# The ionisation energy of films that contain nitrogen and the selection of a candidate

The question was which of 10 films that contain nitrogen had an ionisation energy of 3.87 eV, within 0.09 eV. The ionisation energy was calculated with HSE03 in VASP, one candidate at a time. The atomic positions and cells had been relaxed with PBE before the present calculations were made.

Previous calculations supplied the band gap of all candidates, which are set out in the following table.

```json
[
  {"candidate": "ScN(001)", "crystal structure": "–", "film": "14 Å, Sc at the surface", "band gap (eV)": 0.77},
  {"candidate": "AlBN2(11-20)", "crystal structure": "R3m", "film": "5.7 Å", "band gap (eV)": 3.34},
  {"candidate": "YScN2(110)", "crystal structure": "P4/mmm", "film": "7.1 Å", "band gap (eV)": 0.95},
  {"candidate": "MgSnN2(11-20)", "crystal structure": "P3m1", "film": "3.5 Å", "band gap (eV)": 2.08},
  {"candidate": "Sc2Al3GaN6(100)", "crystal structure": "C2/m", "film": "13.6 Å", "band gap (eV)": 1.53},
  {"candidate": "BN(110)", "crystal structure": "zinc blende", "film": "9.0 Å", "band gap (eV)": 3.45},
  {"candidate": "AlN(11-20)", "crystal structure": "wurtzite", "film": "4.7 Å", "band gap (eV)": 2.95},
  {"candidate": "GaAlN2(10-10)", "crystal structure": "R-3m", "film": "5.1 Å", "band gap (eV)": 0.25},
  {"candidate": "SrSnN2(100)", "crystal structure": "P4/nmm", "film": "4.0 Å", "band gap (eV)": 1.08},
  {"candidate": "In2PN(11-20)", "crystal structure": "P3m1", "film": "5.8 Å", "band gap (eV)": 1.09}
]
```

In choosing among the candidates, use was made of earlier results for films that contain nitrogen: those with a larger band gap had mostly shown a higher ionisation energy. The search began with YScN2(110), which gave 3.59 eV. As the value was below the target, In2PN(11-20) was calculated next, having a larger band gap, 1.09 eV. It gave 5.58 eV. The value lay above the target. The next candidate therefore had a smaller band gap: SrSnN2(100), with 1.08 eV, which gave 3.91 eV. This result met the target of 3.87 eV within the tolerance, so the crystal sought had been identified after three runs.